At what biaxial strain in the (110) plane does the phonon-limited electron mobility at 300 K normal to the strained plane of ZnTe (zinc blende) come to 1524.9 cm²/(V s), within 5.0 cm²/(V s)? Calculations with PBEsol in Quantum ESPRESSO 7.5 answer this. The mobility also draws on other calculations: HSE06 bands from VASP, and GGA electron–phonon couplings from Quantum ESPRESSO. The available settings are limited to -1.5, -1, -0.5 and 0 %.

Starting at 0 %, the result is 1418.8 cm²/(V s). The value from the first run, made at one end of the range of settings, is too low. The remaining candidates all lie on one side of it. Taking −0.5 % next, we get 1469.3 cm²/(V s). From a straight line through the previous two runs, the estimate is about −1.05 %. The next run is at −1 %, as near to it as we can get, giving 1506.4 cm²/(V s). The step was in the right direction, so we keep going and run at −1.5 %. The result is 1524.4 cm²/(V s). The result is close enough to the target, so we are done after four runs.